Tuning the minimum direct gap of BeO (wurtzite) by thickness of a film with (11-20) faces

Question: at which thickness of a film with (11-20) faces does the minimum direct gap of BeO (wurtzite) reach 6.130 eV, within 0.008 eV? Calculations with PBEsol in VASP 6.6.1 are used to answer it. Runs are available only at 5.4, 8.1, 10.8 and 13.5 Å.

At 5.4 Å, the starting point, the result is 5.904 eV. Run one was made at the end of the range and returned too low a value. That leaves settings on one side only. 8.1 Å comes next and gives 6.051 eV. The last step went the right way but not far enough, so 10.8 Å, further on, is next. It gives 6.110 eV. Right direction, but short of the target. Going on to 13.5 Å gives 6.130 eV. That is within tolerance of the target, so the search stops here.

The table below gives every run from this memo, in order of execution.

| thickness (Å) | minimum direct gap (eV) |
|---|---|
| 5.4 | 5.904 |
| 8.1 | 6.051 |
| 10.8 | 6.110 |
| 13.5 | 6.130 |